This section follows a search for the pressure at which the volume per atom of CrMoB8 (C2/m) equals 8.013 Å³ within 0.010 Å³, using PET-OMat-S in UPET 0.3.1. Runs exist for 0, 3, 6 and 9 GPa and for no other settings, so the question has to be answered on this grid.

The search begins at 3 GPa, where the value is 7.926 Å³. Our current result is too low. We know from physics that pressure lowers the volume per atom. This points to 0 GPa as the next setting, and the calculation gives 8.020 Å³. With this value inside the tolerance, the search is complete after two runs.